The aim is to find the thickness of a film with (100) faces at which the surface energy of ZrO2 (P4_2/nmc) reaches 1.102 J/m², within 0.010 J/m². Calculations with PBEsol in Quantum ESPRESSO answer this. Each calculation must use one of the settings 3.6, 7.2, 10.8 and 14.3 Å. Settings outside this list are not available.

Starting at 14.3 Å, the calculation returns 1.215 J/m². The first run was made at an extreme setting. Its result was too high. This left only the settings on one side as candidates. The next choice was 10.8 Å, which gave 1.172 J/m². The direction was correct, but the step was too short. At 7.2 Å, the result is 1.105 J/m². The result meets the target of 1.102 J/m² within the tolerance. No further run is needed, and the search ends after three runs.